**The pressure at which Si2N2O (Cmc2_1) reaches the wanted mean nearest-neighbour distance**

The question was at which pressure the mean nearest-neighbour distance of Si2N2O (Cmc2_1) reaches 1.655 Å, to within 0.001 Å. I've tried to answer it with PET-MAD-S 1.6 calculations in UPET. We can run at 0, 5, 10 and 20 GPa, but not at anything in between or beyond those.

To begin with I did a run at 0 GPa and got 1.663 Å.

Because pressure usually brings the atoms closer together, a value that is too high tells you which side of the range to search. I therefore went to 5 GPa and got 1.654 Å.

That falls within the tolerance, so no further runs were needed.